Finding the pressure that gives Li5BiO (F-43m) the wanted lattice parameter a

I want to know at which pressure the lattice parameter a of Li5BiO (F-43m) comes to 7.641 Å, within 0.030 Å. To find out, I run PBEsol calculations in VASP. For this question, I am limited to 0, 2, 4 and 8 GPa.

I start with a run at 8 GPa and obtain 7.265 Å. My result is too low at this point. Since pressure usually shortens the lattice parameters, the next setting should be 2 GPa. It gives 7.626 Å. This result lies within the tolerance of the target value, so no further run is needed.